Which biaxial strain in the (0001) plane gives MoB2 (P6/mmm) a volume per atom of 8.58 Å³, within 0.01 Å³? We answer this with r2SCAN calculations in VASP. Here the calculation accepts only a few settings, namely -3, -2, -1 and 0 %.

At 0 %, our first run yields 8.75 Å³. The value so far is too high. Since stretching a crystal usually gives it more volume, we move to -1 %, which gives 8.67 Å³. If we draw a straight line through the last two results, it hits the target near -2.1 %. At -2 %, the nearest setting, we obtain 8.57 Å³. We are now within the tolerance, so no further run is needed. The search takes three runs in total.